The task is to find the pressure at which the density of Ti3SiC2 (P6_3/mmc) reaches 4.82 g/cm³, within 0.04 g/cm³. We answer this with PBEsol calculations in the unnamed plane-wave code. Only the settings 0, 0.7, 5, 10 and 75 GPa can be used for runs.

We start at 5 GPa and obtain 4.73 g/cm³.

The next run uses 75 GPa. It was chosen because the value so far is too low and because pressure raises the density. The result is 5.83 g/cm³.

The linear estimate from the last two runs is about 10.73 GPa, so the next run is at 10 GPa, the nearest available setting. It gives 4.83 g/cm³.

This meets the target within the tolerance, and the search is complete after three runs.